Among 10 crystals of space group C2, is there one whose Debye temperature comes to 652.28 K, within 10.00 K? The Debye temperature of each candidate is worked out in turn, using SevenNet-0 in SevenNet 0.13.0.

For every candidate, the mean atomic mass is known in advance:

<table>
<tr><th>candidate</th><th>mean atomic mass (u)</th></tr>
<tr><td>Zr2Hf2TiAlN6</td><td>58</td></tr>
<tr><td>Li2Ga2TeSe3</td><td>65</td></tr>
<tr><td>Li2Ga2TeS3</td><td>47</td></tr>
<tr><td>LiScBi2O7</td><td>53</td></tr>
<tr><td>Li2Ga2TeO3</td><td>41</td></tr>
<tr><td>LuYSi2O7</td><td>39</td></tr>
<tr><td>Si3Ge2SnN8</td><td>33</td></tr>
<tr><td>CoCu</td><td>61</td></tr>
<tr><td>Ni2Pt2RhRu</td><td>119</td></tr>
<tr><td>ZrHf5N2</td><td>126</td></tr>
</table>

Earlier results for crystals of space group C2 show that those with a higher mean atomic mass mostly have a lower Debye temperature, which helps to guide the choice.

For CoCu, the first crystal calculated, the Debye temperature is 342.50 K.

The last result is too low. Going to a lower mean atomic mass means Si3Ge2SnN8, with 33 u, and its result is 646.66 K.

This crystal is the one the search set out to find.